**Identification of a crystal with a given density from among crystals of the Cu3Au type**

From 16 crystals of the Cu3Au type, a crystal is to be identified whose density is 1.9 g/cm³, within 0.4 g/cm³. The density is obtained one candidate at a time from PBE calculations in the unnamed plane-wave code. For each candidate, the already known mean atomic mass is listed below.

| candidate | mean atomic mass (u) |
|---|---|
| Ga3Se | 72.03 |
| BeTe3 | 97.95 |
| TlOs3 | 193.77 |
| VMo3 | 84.70 |
| FeP3 | 37.19 |
| Al3H | 20.49 |
| BaNa3 | 51.58 |
| CdS3 | 52.15 |
| K3Sc | 40.56 |
| KAg3 | 90.68 |
| Ga3O | 56.29 |
| Ga3S | 60.31 |
| PtH3 | 49.53 |
| WSn3 | 134.99 |
| CaTa3 | 145.73 |
| RhSi3 | 46.79 |

Among crystals of the Cu3Au type, a higher mean atomic mass has in earlier results mostly gone with a higher density, and the search is guided accordingly.

Starting with Ga3S, the calculated density is 5.0 g/cm³. Since the value is too high, a candidate with a lower mean atomic mass is chosen, namely FeP3 (37.19 u). The calculation gives 4.7 g/cm³. The result lies above the target. The next choice is therefore Al3H, whose mean atomic mass of 20.49 u is lower. Its result is 2.3 g/cm³. This lies within the tolerance, and the crystal is accordingly the one sought.